This search determines the biaxial strain in the (010) plane that brings the in-plane stress of Si7Ge (Cm) to -3.3 GPa, within 0.3 GPa. Calculations use PBEsol and are performed in GPAW 26.7.0. Runs are available only at the following settings: -1.6, -0.8, +0.8 and +1.6 %.

At -0.8 %, the calculated value is -1.6 GPa.

Because more stretching needs more tensile stress, and the value obtained so far is too high, the search moves to -1.6 %. This run gives -3.3 GPa.

The tolerance is met. No further runs are made.